This section identifies which of 8 crystals that contain hafnium has a formation energy of -1.60 eV/atom, within 0.08 eV/atom. We calculated candidates one by one with r2SCAN in the unnamed code.

The candidates and their mean nearest-neighbour distance, taken from earlier calculations, are given below.

| candidate | structure | mean nearest-neighbour distance (Å) |
|---|---|---|
| ZrHf2SnO8 | I-42m | 2.031 |
| HfTiS4 | P2_1/m | 2.483 |
| Zr3HfN4 | Imm2 | 2.275 |
| ScHfAl | P4/nmm | 2.941 |
| HfTi2TaN4 | Pmm2 | 2.160 |
| HfSe2 | Pca2_1 | 2.644 |
| ZrHf4Ti2IrSi8 | Pm | 2.530 |
| HfGeO4 | I4_1/amd | 1.804 |

Among crystals that contain hafnium, a larger mean nearest-neighbour distance mostly goes with a higher formation energy, according to earlier results. This trend guided the search.

The first calculation, for Zr3HfN4, gives -1.89 eV/atom.

The result falls short of the target. HfTiS4, with its larger mean nearest-neighbour distance of 2.483 Å, gives -1.56 eV/atom.

The result is within the tolerance, so the search ends with this crystal after two runs.